Search over thickness of a film with (10-10) faces for Rb2SnF6 (P-3m1). Goal: band gap = 4.84 eV within 0.01 eV. Runs: LDA, SIESTA 5.4.2. Before the runs, all structures had been relaxed with PBE. Runs are available only at 5.4, 10.7, 16.1 and 21.4 Å.

First run at 10.7 Å gives 5.03 eV. To see which way to go from a value that is too high, run at 5.4 Å. It gives 5.10 eV. Wrong way. Try 16.1 Å: 4.89 eV. Still short of the target. Further on at 21.4 Å gives 4.85 eV. The result is close enough to 4.84 eV. Search ends.